We calculate the ionisation energy of 10 films with (11-20) faces with optB88-vdW in SIESTA, one candidate at a time, until one comes within 0.1 eV of 6.2 eV. Structure relaxation was done in an earlier step, using PBEsol.

For reference, the candidates and their band gaps from earlier calculations are:

| candidate | crystal structure | film | band gap (eV) |
|---|---|---|---|
| MgZnPI(11-20) | P3m1 | 6.4 Å | 1.74 |
| MgSe(11-20) | wurtzite | 8.4 Å | 3.08 |
| MgZnCdP2(11-20) | – | 8 Å, Cd at the surface | 0.41 |
| Pb2SeS(11-20) | P3m1 | 4.2 Å | 1.29 |
| TlBiTeSe(11-20) | R3m | 6.6 Å | 0.29 |
| Sn2TeS(11-20) | R-3m | 8.5 Å | 0.70 |
| Al2GaAs3(11-20) | P3m1 | 8.0 Å | 1.20 |
| YAlO3(11-20) | R-3c | 7.9 Å | 4.07 |
| LiGaO2(11-20) | R-3m | 8.7 Å | 2.61 |
| ScAl2B3N6(11-20) | – | 9 Å, Sc at the surface | 2.41 |

In earlier results for films with (11-20) faces, the ionisation energy was mostly higher where the band gap was larger. We use that to pick the next candidate.

We start with ScAl2B3N6(11-20), which gives 3.4 eV. Since we fell short, the next choice is YAlO3(11-20), with a larger band gap of 4.07 eV. Its result is 6.6 eV. Above target. Going to a smaller band gap, we calculate MgSe(11-20) (3.08 eV) and get 6.6 eV. Too high, so we pick a candidate with a smaller band gap. LiGaO2(11-20) has 2.61 eV and gives 6.1 eV. This is the crystal we were looking for, and the search ends here.